Calculations with SevenNet-l3i5+D3(BJ), run in SevenNet, are used here to find which of 14 crystals of space group I4mm has a mean nearest-neighbour distance of 2.52 Å, within a tolerance of 0.03 Å, testing one candidate at a time.

We already know the mean atomic mass of all candidates. The table lists it.

| candidate | mean atomic mass (u) |
|---|---|
| TaSbO5 | 54.7 |
| La3YI4O4 | 89.8 |
| Sn3PbO4 | 78.4 |
| LaScZnO4 | 44.7 |
| Cs2NaLaBr5Cl | 86.3 |
| TaNbO5 | 50.6 |
| KNaCoF4 | 28.1 |
| BiSb3Br4O4 | 79.8 |
| Bi3SbBr4O4 | 94.4 |
| Mg3PbO4 | 43.0 |
| TaVO5 | 44.6 |
| KNaFeF4 | 27.7 |
| Sr3HfTiO7 | 50.1 |
| Rb2KAsCl5F | 48.1 |

The choice of candidates is guided by what earlier results show for crystals of space group I4mm: a higher mean atomic mass usually comes with a larger mean nearest-neighbour distance.

The calculation for La3YI4O4, the first candidate, gives 2.68 Å.

The result is above the target. Turning to a crystal with a lower mean atomic mass, we pick BiSb3Br4O4 (79.8 u) and get 2.53 Å.

The target of 2.52 Å has now been reached closely enough, and this crystal ends the search after two runs.